The question here is which of 12 films with (110) faces has a density of states near the Fermi level of 0.552 states/eV per atom, within 0.040 states/eV per atom. We calculate the density of states near the Fermi level one candidate at a time with r2SCAN in the unnamed code.

From earlier calculations, we already know the mean nearest-neighbour distance of each candidate:

| candidate | crystal structure | film | mean nearest-neighbour distance (Å) |
|---|---|---|---|
| HfC(110) | rock salt | 6.6 Å | 2.1539 |
| Sn(110) | fcc | 8.5 Å | 3.1543 |
| NbN(110) | zinc blende | 16.8 Å | 2.0067 |
| MgSc(110) | CsCl type | 15.1 Å | 3.0894 |
| InAs(110) | rock salt | 4.0 Å | 2.6203 |
| Ti2ZnSn(110) | Pmmm | 9.5 Å | 2.8004 |
| NiSi2(110) | fluorite | 7.6 Å | 2.3061 |
| TiAlRu2(110) | P4/mmm | 10.7 Å | 2.5829 |
| TiNbC2(110) | P4/mmm | 8.8 Å | 2.1289 |
| RuSi(110) | CsCl type | 6.1 Å | 2.4854 |
| Ta2In3(110) | – | 13 Å, Ta at the surface | 2.9202 |
| Hf3TiC2N2(110) | P4mm | 9.1 Å | 2.1497 |

To choose the next candidate, we lean on earlier results for films with (110) faces, which show that those with a larger mean nearest-neighbour distance mostly have a higher density of states near the Fermi level. Starting with Hf3TiC2N2(110), the density of states near the Fermi level is 0.185 states/eV per atom. As the result falls short of the target, RuSi(110), with a larger mean nearest-neighbour distance of 2.4854 Å, is calculated next and gives 0.458 states/eV per atom. A straight line through the two latest results crosses the target at a mean nearest-neighbour distance of about 2.6010 Å. So we pick TiAlRu2(110), with 2.5829 Å, and get 0.607 states/eV per atom. Let's take stock after three runs. Going by the results so far and the rule we used to steer the search, the crystal we want should have a mean nearest-neighbour distance between 2.4854 Å and 2.5829 Å. None of the candidates we haven't tried yet falls in that window, so the search ends here without a match. The closest we got was TiAlRu2(110), at 0.607 states/eV per atom.